### Adjusting the biaxial strain in the (0001) plane to reach a target minimum direct gap in WS2 (P6_3/mmc)

At which biaxial strain in the (0001) plane does the minimum direct gap of WS2 (P6_3/mmc) come to 1.666 eV, within 0.030 eV? This is found out here by a series of calculations with PBE+D3(BJ), carried out in GPAW. For this question, the settings at which runs can be carried out are -2.4, -1.2, 0, +1.2 and +2.4 %, and no others.

The search is started at +2.4 %, where 1.534 eV is obtained. A value that is too low was found at the first setting, which lies at the edge of the available range. All remaining candidates are on one side of it. +1.2 % is therefore chosen, and the result is 1.675 eV. The result is close enough to the target, 1.666 eV, and no further runs are needed. In total, two runs were made.